## Biaxial strain in the (001) plane required for a target in-plane stress in MnFe2Ni3 (P4/mmm)

The question was at which biaxial strain in the (001) plane the in-plane stress of MnFe2Ni3 (P4/mmm) reached -1.9 GPa, within 0.3 GPa. It was answered with PBEsol calculations in VASP 6.6.1. Runs were available for -1, -0.5, +0.5 and +1 %, and only for these.

The first run, at -1 %, gave -3.4 GPa. The value so far was too low. Because more stretching needs more tensile stress, the next run used +0.5 %, which gave 1.6 GPa.

A linear estimate from the last two runs put the target at about -0.55 %. The run was made at -0.5 %, the closest setting available, and gave -1.7 GPa. The target was reached at -0.5 %, with -1.7 GPa. The search took three runs.